The task is to find, among 10 crystals that contain lithium, one whose density equals 0.740 g/cm³ within 0.100 g/cm³. Each candidate is calculated in turn with VASP 6.6.1 at the PBE level. Known values of the mean atomic mass are given for all candidates in the following table.

| candidate | structure | mean atomic mass (u) |
|---|---|---|
| Li3H2 | P321 | 4.57 |
| LiZrN | P4/mmm | 37.39 |
| LiCl | Cc | 21.20 |
| SrLi2GaS4 | I-42m | 37.43 |
| Li4CF | P4/mmm | 9.79 |
| LiGeBr2 | P-3m1 | 59.84 |
| LiMnCl3 | cubic perovskite | 33.65 |
| Li2C | I4/mmm | 8.63 |
| Li2Rh | Fddd | 38.93 |
| LiCl | Pm | 21.20 |

Among crystals that contain lithium, those with a higher mean atomic mass have mostly been found to have a higher density as well. The choice is guided accordingly.

For Li2Rh, the first candidate, a density of 4.942 g/cm³ is calculated. As the value lies above the target, Li3H2 is selected, having a lower mean atomic mass of 4.57 u. It gives 0.734 g/cm³. The target, 0.740 g/cm³, is met by this crystal, which is therefore the one sought.